At which biaxial strain in the (0001) plane does the volume per atom of VPtSe3S (P3m1) come to 19.381 Å³, within 0.020 Å³? I tried to answer this with PBE+D3(BJ) calculations in GPAW. The settings available to me were limited to -1.6, -0.8, 0, +0.8 and +1.6 %.

I started at 0 % and got 19.253 Å³. So far the value was too low. It is well established that stretching a crystal usually gives it more volume, so the next setting to try was +1.6 %, and it gave 19.524 Å³. By a straight line through the last two points, the target should lie around +0.76 %. At +0.8 %, the nearest setting, the result is 19.379 Å³. That is close enough to the target of 19.381 Å³, so the search ends after three runs.

Laid out in one place, and in the order in which they were made, the runs look like this.

```
strain (%)  volume per atom (Å³)
0                         19.253
1.6                       19.524
0.8                       19.379
```